# Locating a target Debye temperature among crystals of space group Immm that contain nitrogen

We want to find, among 10 crystals of space group Immm that contain nitrogen, one whose Debye temperature is 610 K to within 10 K. Each candidate is calculated in turn with r2SCAN in the unnamed plane-wave code. The following table gives the volume per atom of the candidates, as found in earlier calculations.

```
candidate  volume per atom (Å³)
Sc4AlN5                  10.810
Sc3Ga2N5                 10.603
Sc2AlN3                  10.421
Sc4GaN5                  11.021
YSc4N5                   12.060
Y2AlN3                   12.738
Sc2InN3                  11.803
Sc3Al2N5                 10.179
Sc4InN5                  11.635
AlIn2N3                  11.252
```

In earlier results for crystals of space group Immm that contain nitrogen, the volume per atom and the Debye temperature mostly move in opposite directions, those with a larger volume per atom having a lower Debye temperature. We follow this trend in choosing. A first calculation for Sc4AlN5 yields a Debye temperature of 926 K. This is too high, so we turn to a crystal with a larger volume per atom: Y2AlN3, with 12.738 Å³. It gives 603 K. This is the crystal that was sought, so the search ends here.